Screening crystals that contain rhodium for a prescribed Grüneisen parameter

Among 10 crystals that contain rhodium, one is to be found whose Grüneisen parameter equals 2.31 within a tolerance of 0.02. The candidates are calculated one after another, with PBEsol in VASP. Earlier calculations provide the formation energy for every candidate, as given in the following table.

| candidate | structure | formation energy (eV/atom) |
|---|---|---|
| Rh3Ir | Cu3Au type | −0.01 |
| Al3Rh | Cu3Au type | −0.49 |
| YRh3B | Pm-3m | −0.78 |
| Al4Rh3Ir | Im-3m | −1.06 |
| Sc3Au2Rh | P-3m1 | −0.84 |
| Al3RhRu2 | P-3m1 | −0.81 |
| ZnAl3Rh4 | Im-3m | −0.96 |
| TiAlRhRu | P4mm | −0.90 |
| Na2LiRh3O6 | C2/m | −1.23 |
| Zn3AlRh4 | Im-3m | −0.57 |

The selection is guided by earlier results for crystals that contain rhodium, in which a higher formation energy mostly accompanies a larger Grüneisen parameter.

A first calculation is made for Na2LiRh3O6, giving 1.79. This is too low, so a crystal with a higher formation energy is taken next: Al3Rh, whose formation energy is −0.49 eV/atom. It gives 2.45. A straight line through the last two results puts the target at a formation energy of about −0.65 eV/atom. Of the remaining candidates, Zn3AlRh4 comes nearest (−0.57 eV/atom), and it gives 2.04. On the basis of the results obtained and the rule used to guide the search, the required crystal is expected to have a formation energy between −0.57 eV/atom and −0.49 eV/atom. None of the candidates not yet calculated falls within this interval. The closest value found is that of Al3Rh, 2.45, and the search is therefore ended after three runs.